## The ionisation energy across films with (100) faces and the search for a chosen value

Calculations with PBEsol in Quantum ESPRESSO are used to search 13 films with (100) faces for one whose ionisation energy comes to 6.155 eV, allowing a deviation of 0.100 eV, with one candidate calculated at a time. As a starting point, the table below collects the mean nearest-neighbour distance of each candidate, as obtained in earlier calculations.

| candidate | crystal structure | film | mean nearest-neighbour distance (Å) |
|---|---|---|---|
| YOF(100) | P4/nmm | 3.8 Å | 2.13 |
| Pb5TeSe2S2(100) | I4mm | 4.3 Å | 2.80 |
| KLaTi2O6(100) | I-42m | 8.2 Å | 1.99 |
| SrZnNF(100) | P4/nmm | 3.7 Å | 2.19 |
| SnO2(100) | P4_2/mnm | 4.8 Å | 2.02 |
| YAlO3(100) | Pnma | 5.3 Å | 1.91 |
| AlIn2As3(100) | I-4m2 | 4.2 Å | 2.51 |
| SiO2(100) | P4_12_12 | 7.6 Å | 1.62 |
| SrTiO3(100) | I4/mcm | 8.2 Å | 1.99 |
| ZnCd4Se2S3(100) | Imm2 | 6.2 Å | 2.43 |
| SiGeO4(100) | Pmn2_1 | 4.2 Å | 1.69 |
| ZnCd2SeS2(100) | I-4m2 | 6.1 Å | 2.42 |
| IrWO4(100) | P-42_1m | 9.2 Å | 1.90 |

Earlier results for films with (100) faces show that those with a larger mean nearest-neighbour distance mostly have a lower ionisation energy, and this trend guides the choice of candidates.

The first crystal calculated is SiGeO4(100), which gives 7.272 eV.

With the value too high, the next choice is KLaTi2O6(100), which has a larger mean nearest-neighbour distance of 1.99 Å and gives 6.150 eV.

This is accordingly the crystal that the search set out to find.